Choosing the pressure for a desired lattice parameter a in Ag5Br4F (I4/mmm)

The aim of this search is to find the pressure at which the lattice parameter a of Ag5Br4F (I4/mmm) reaches 9.021 Å, within 0.020 Å. The question is answered with PBEsol calculations in ABINIT. The calculations are possible at the settings 0, 1.5, 3 and 6 GPa and at no others.

Starting at 0 GPa, the calculation returns 9.130 Å.

Pressure usually shortens the lattice parameters, as is known from physics. With the current value too high, this fixes the side on which the next setting lies, and 3 GPa was therefore run. Its result was 8.939 Å.

By a linear estimate from the two most recent runs, the target lies at about 1.7 GPa. The calculation at the nearest available setting, 1.5 GPa, gives 9.024 Å.

The value now agrees with the target of 9.021 Å within the tolerance, and the search is complete after three runs.